## Finding the right mean nearest-neighbour distance among crystals of three elements

The aim here is to find, among 15 crystals of three elements, one with a mean nearest-neighbour distance of 2.6345 Å to within 0.0400 Å. Each candidate is calculated in turn using rev-vdW-DF2 in CP2K.

Below we list the mean atomic mass, which is already available for all candidates.

```json
[
  {"candidate": "GaIn2As3 (Imm2)", "mean atomic mass (u)": 87.4},
  {"candidate": "TiMoSi4 (F222)", "mean atomic mass (u)": 42.7},
  {"candidate": "LaRhSi3 (I4mm)", "mean atomic mass (u)": 65.2},
  {"candidate": "HfTaSi2 (P4/mmm)", "mean atomic mass (u)": 103.9},
  {"candidate": "ScGaN2 (P4/mmm)", "mean atomic mass (u)": 35.7},
  {"candidate": "Zr2TiN3 (P-3m1)", "mean atomic mass (u)": 45.4},
  {"candidate": "ZrHfN2 (P4/mmm)", "mean atomic mass (u)": 74.4},
  {"candidate": "B2PN (P-6m2)", "mean atomic mass (u)": 16.7},
  {"candidate": "PtMoS4 (C2/m)", "mean atomic mass (u)": 69.9},
  {"candidate": "Cd7Se5S2 (R3m)", "mean atomic mass (u)": 89.0},
  {"candidate": "MgCO3 (R-3c)", "mean atomic mass (u)": 16.9},
  {"candidate": "CaMg2Sb2 (P-3m1)", "mean atomic mass (u)": 66.4},
  {"candidate": "Hf2PN (R-3m)", "mean atomic mass (u)": 100.5},
  {"candidate": "TaAsCl (R3m)", "mean atomic mass (u)": 97.1},
  {"candidate": "AlCuRu (half-Heusler)", "mean atomic mass (u)": 63.9}
]
```

Earlier work on crystals of three elements suggests a helpful rule for them: where the mean atomic mass is higher, the mean nearest-neighbour distance is mostly larger as well. This guides the choice.

First up is LaRhSi3, which gives 2.5511 Å. That is too low, so we turn to a crystal with a higher mean atomic mass: PtMoS4, whose mean atomic mass is 69.9 u. It gives 2.4199 Å. Against the rule of thumb, the result for PtMoS4 moved away from the target, so the mean atomic mass is clearly not all that counts. The search continues. Since the result is below the target, the next candidate should have a higher mean atomic mass. We pick GaIn2As3 (87.4 u), which gives 2.5595 Å. A straight line through the last two results puts the target at a mean atomic mass of about 96.8 u. Of the remaining candidates, TaAsCl (97.1 u) comes closest, and it gives 2.5899 Å. Too low, so a higher mean atomic mass is called for. The next choice is Hf2PN, at 100.5 u, and it yields 2.3661 Å. Contrary to expectation, Hf2PN takes us further from the target. The mean atomic mass is evidently not the whole story, and the search continues. With the result below the target, we try HfTaSi2, whose mean atomic mass of 103.9 u is higher. Its result is 2.6130 Å. That makes it the crystal the search was after, and it ends after six runs.